Calculations with PBE in the unnamed plane-wave code determine at which biaxial strain in the (001) plane the maximum atomic spin moment of MnFeCo2Ni2Pt2 (P4/mmm) reaches 3.27 μB within 0.01 μB. Calculations are available only at -1.2, 0, +1.2 and +2.4 %.

A first run at 0 % gives 3.23 μB. Too low, but with one run the direction is unknown. A second run at +2.4 % gives 3.30 μB. A linear estimate from the last two runs puts the target at about +1.4 %. The nearest setting available is +1.2 %, which gives 3.27 μB. This is within tolerance of the target, and the search ends.